The task: find the biaxial strain in the (0001) plane at which the volume per atom of Zr4VC5 (R-3m) comes to 12.15 Å³, within 0.03 Å³. The runs use PET-MAD-S 1.6 in UPET 0.3.1. For this search, the available settings are -1.5, -0.75, 0, +0.75 and +1.5 %. Values in between cannot be calculated.

First try: 0 %. This gives 12.26 Å³. Here the result is too high. It is known that stretching a crystal usually gives it more volume. Following this, we try -0.75 %. It yields 12.13 Å³. This is within the tolerance. The search ends.